The biaxial strain in the (0001) plane required for Ga4TeSeS2 (P3m1) to have a band gap of 0.771 eV, within a tolerance of 0.001 eV, is found through a series of r2SCAN+rVV10 calculations in VASP 6.6.1. A relaxation with PBE+D3(BJ) preceded these calculations and supplied the crystal structures. Calculations are available only at the settings -1.6, -0.8, 0, +0.8 and +1.6 %.

The first run, at -0.8 %, gives 0.707 eV. This value is too low, and a single run does not show which direction to take, so a second run is made at -1.6 %. It gives 0.574 eV.

The direction was wrong. A run on the other side, at +0.8 %, yields 0.771 eV. The target of 0.771 eV is thereby met within the tolerance, and the search ends after three runs.

All runs described above appear in the table below, in the order of their execution.

\begin{tabular}{lr}
\hline
strain (\%) & band gap (eV) \\
\hline
-0.8 & 0.707 \\
-1.6 & 0.574 \\
0.8 & 0.771 \\
\hline
\end{tabular}